The question is which of 10 crystals of space group P4/mbm has a density of 5.9 g/cm³, within 0.2 g/cm³. The density is calculated for one candidate at a time with PET-OMAD-S in UPET 0.3.1.

The following table lists the mean atomic mass of the candidates, which is known beforehand.

| candidate | mean atomic mass (u) |
|---|---|
| Na2HCl | 21 |
| Zr3Ga2 | 83 |
| Y2Pd2Pb | 120 |
| La2InRh2 | 120 |
| Mo3B2 | 62 |
| Zr2TaGe2 | 102 |
| Ta3Ga2 | 136 |
| NaNbO3 | 33 |
| V3B2 | 35 |
| Li2Pb5 | 150 |

Previous results on crystals of space group P4/mbm were used as a guide. For these, a higher mean atomic mass has mostly been accompanied by a higher density. For Y2Pd2Pb, taken as the first candidate, 9.1 g/cm³ is obtained. This is too high, so a crystal with a lower mean atomic mass is taken next: Zr3Ga2, with a mean atomic mass of 83 u. It gives 7.1 g/cm³. A straight line through the last two results puts the target at a mean atomic mass of about 61 u. Of the remaining candidates, Mo3B2 comes nearest (62 u), and it gives 9.2 g/cm³. The rule of thumb fails for Mo3B2, whose result is further from the target. This shows that mean atomic mass is not the whole story, and the search continues. To bring the result down, Na2HCl was tried, having a lower mean atomic mass of 21 u. It gives 1.9 g/cm³. A linear estimate from the last two results places the target near a mean atomic mass of 43 u. The closest remaining candidate is V3B2, at 35 u, which gives 6.0 g/cm³. This is therefore the crystal that was being looked for, with the target of 5.9 g/cm³ met within tolerance.